### Matching a wanted formation energy within crystals that contain iron

PBE calculations in GPAW 26.7.0, one candidate at a time, seek a formation energy of -0.041 eV/atom (within 0.010 eV/atom) among 11 crystals that contain iron.

The table gives the mean atomic mass, already known, for every candidate.

| candidate | structure | mean atomic mass (u) |
|---|---|---|
| FeSi | rock salt | 42.0 |
| FeHSe2 | Pnnm | 53.7 |
| FeCoB | Fmmm | 41.9 |
| FeNiB2 | Pmc2_1 | 34.0 |
| Li2FeCoP2 | P-4m2 | 31.8 |
| FeNi | P4/mmm | 57.3 |
| Fe4Ni | C2/m | 56.4 |
| FePt2Re | Pmmm | 158.1 |
| MnFeCo3Pd3 | P4mm | 75.9 |
| Fe8Co7Pt | P4/mmm | 65.9 |
| Fe2NiPtB2 | Fmm2 | 64.5 |

In earlier results for crystals that contain iron, the formation energy is mostly higher where the mean atomic mass is higher. Candidates are chosen accordingly.

FeCoB comes first and gives -0.272 eV/atom. This is too low, so a crystal with a higher mean atomic mass comes next: MnFeCo3Pd3, with 75.9 u. It gives -0.034 eV/atom. This crystal meets the target -0.041 eV/atom within the tolerance and ends the search after two runs.